# Density of states near the Fermi level across crystals of space group P-4m2: search for a target value

Goal: a density of states near the Fermi level of 0.667 states/eV per atom (tolerance 0.020 states/eV per atom) among 12 crystals of space group P-4m2. Method: PBEsol in the unnamed plane-wave code, one candidate per run. I start from the volume per atom of the candidates, which earlier calculations have already determined. The values are listed below.

| candidate | volume per atom (Å³) |
|---|---|
| NiPd2RuGe2 | 14.1 |
| TiTaO4 | 10.0 |
| GeSn2C | 21.6 |
| VAlN2 | 10.8 |
| Ni2BiBr | 20.9 |
| Ta2AgSb3 | 20.3 |
| Cd2Co3Ni3C2 | 10.9 |
| TaPt2Mo5 | 15.5 |
| In2Co3Ni3C2 | 11.0 |
| TiWC2 | 12.7 |
| La2AgAuSb4 | 25.4 |
| In2Ag2SnSb | 24.4 |

To choose among the candidates, I rely on earlier results for crystals of space group P-4m2, which show that those with a larger volume per atom mostly have a lower density of states near the Fermi level.

I began with GeSn2C, whose density of states near the Fermi level I calculated as 0.181 states/eV per atom.

Since the value falls short of the target, I took VAlN2, whose volume per atom is smaller at 10.8 Å³. The result was 0.662 states/eV per atom.

This crystal is the one I was looking for.